**Finding a wanted band gap among crystals of four elements**

The question is which of 10 crystals of four elements has a band gap of 2.79 eV, within 0.20 eV. I calculated the band gap for one candidate at a time, with mBJ in VASP 6.6.1. The structures were not relaxed with the method used here. That step was done with r2SCAN.

This table lists the known mean atomic mass of every candidate.

| candidate | structure | mean atomic mass (u) |
|---|---|---|
| ScAu2BiO4 | P-3m1 | 89 |
| Mg2GaAgSe4 | I-42m | 68 |
| ScAl3B4N8 | Pm | 18 |
| HfSi2GeO8 | P-1 | 36 |
| BaAl2SnO6 | I-42m | 41 |
| CdHgTeSe | R3m | 130 |
| Ba2Sn3PbO9 | P4/mmm | 65 |
| TaNbAsP | Cm | 95 |
| AlGaIn4Sb6 | Pm | 107 |
| La2ScAlO6 | C2/m | 45 |

Among crystals of four elements, a higher mean atomic mass mostly goes with a smaller band gap. That is what earlier results show. It guided my choice here. I started with Mg2GaAgSe4, which gives 2.55 eV. Too low, so I picked La2ScAlO6, whose mean atomic mass is lower at 45 u. Its result is 4.30 eV. Joining the last two results with a straight line, the target falls at a mean atomic mass of about 65 u. Of the remaining crystals, Ba2Sn3PbO9 is closest, at 65 u. It gives 2.72 eV. That matches the target of 2.79 eV. The search ends with this crystal, after three runs.